Step by step: setting the minimum direct gap of AlP (wurtzite) with the strain along [1-100] under uniaxial stress

Here we search for the strain along [1-100] under uniaxial stress that gives AlP (wurtzite) a minimum direct gap of 2.138 eV, to within 0.020 eV. The calculations are done with PBE+D4, using VASP 6.6.1. These calculations did not relax the structures themselves. The structures had already been relaxed with PBE. We cannot choose any setting we like here. The only ones we can run are 0, +1, +2 and +3 %.

The first run, at 0 %, gives 2.349 eV.

A value that is too high at an extreme setting narrows the search a good deal: only the settings on one side are left. Following this, we move on to +2 %. The calculation gives 2.138 eV.

Because this is within the tolerance, the search is finished after two runs.